# The biaxial strain in the (0001) plane at which Ag2O (CdI2 type) reaches a given volume per atom

At what biaxial strain in the (0001) plane does the volume per atom of Ag2O (CdI2 type) come to 13.851 Å³, within 0.020 Å³? This is answered by calculations with PBEsol, carried out in VASP 6.6.1. Within this data set, results can only be looked up at 0, +1.5, +3 and +4.5 %.

Starting at 0 %, the calculation gives 13.675 Å³. Because stretching a crystal usually gives it more volume, a value that is too low tells us which side to search next. The next setting is +1.5 %, with a result of 13.841 Å³. Since this falls within the tolerance, the search is complete.